## Ni2AgSn (Heusler): finding the biaxial strain in the (111) plane that gives a chosen Fermi velocity

For Ni2AgSn (Heusler), the Fermi velocity depends on the biaxial strain in the (111) plane. Runs with PBE in VASP 6.6.1 are used to find where it equals 6.014 ×10⁵ m/s, within 0.010 ×10⁵ m/s. The settings open to calculation are 0, +0.8, +1.6 and +2.4 %.

Starting at 0 %, we obtain 6.088 ×10⁵ m/s. With the first run at the edge of the range and its value too high, one side of the range is closed. The next run is at +0.8 %. Its value is 6.009 ×10⁵ m/s. This value is close enough to the target of 6.014 ×10⁵ m/s. No further run is needed.